# Strain along [110] under uniaxial stress and the band gap of LaAlO3 (cubic perovskite)

The task is to find the strain along [110] under uniaxial stress that brings the band gap of LaAlO3 (cubic perovskite) to 3.930 eV. A deviation of up to 0.020 eV is accepted. We use r2SCAN+D3(BJ)-ATM+SOC in the unnamed plane-wave code. The available settings are 0, +1, +2 and +3 %. No others can be used.

First, a run at 0 %. It gives 4.026 eV. The search started from an extreme setting. That run gave a value that was too high. All remaining settings therefore lie on one side. The next choice was +1 %, which gave 3.917 eV. This matches the target within the tolerance, so the search ends after two runs.